### The biaxial strain in the (111) plane at which CsLiCrO4 (F-43m) reaches a given strain normal to the plane

This part of the data set asks at which biaxial strain in the (111) plane the strain normal to the plane of CsLiCrO4 (F-43m) reaches 1.2 %, within 0.2 %. The answer comes from calculations with PET-MAD-S 1.6 in UPET 0.3.1. The settings covered by the runs are -3, -1.5, +1.5 and +3 %. No other settings can be checked with this data.

The first run, at −3 %, gives 2.4 %. The current value is too high, and a crystal that is stretched in a plane usually gets thinner across it. The search therefore moves to −1.5 %, which gives 1.1 %. The result is within the tolerance, so the search stops here. An interpolation between the runs puts the setting for exactly 1.2 % at about −1.62 %.